The aim here is to find the strain along [11-20] under uniaxial stress at which the minimum direct gap of BN (wurtzite) reaches 8.16 eV, within 0.02 eV. The calculations use LDA in FLEUR. The calculations start from structures that had already been relaxed with PBEsol. Only the settings 0, +1, +2 and +3 % were available for the calculations.

We start at +3 %, which gives 7.68 eV. With the first run at an extreme setting and its value too low, every remaining setting lies on one side of it. Of these, we take +1 % next, and it gives 8.05 eV.

The straight line through the last two points meets the target at roughly +0.4 %. At 0 %, the closest available setting, the result is 8.17 eV. With this result inside the tolerance, we can stop the search.